## Tuning the lattice parameter a of ZnO (rock salt) by adjusting the share of Zn replaced by Mg

The target is a lattice parameter a of 4.230 Å for ZnO (rock salt), to within 0.002 Å. Runs with PBEsol in Quantum ESPRESSO at different values of the share of Zn replaced by Mg are used to locate it. We were able to run the calculations at 0, 12.5, 62.5, 75 and 100 %, and at no other settings.

Starting at 100 %, we obtain 4.215 Å.

The starting setting was at one end of the range, and the value it produced is too low. This leaves only settings on one side to try. We therefore continue with 75 %, which yields 4.229 Å.

This is within the tolerance of the target, so the search ends here.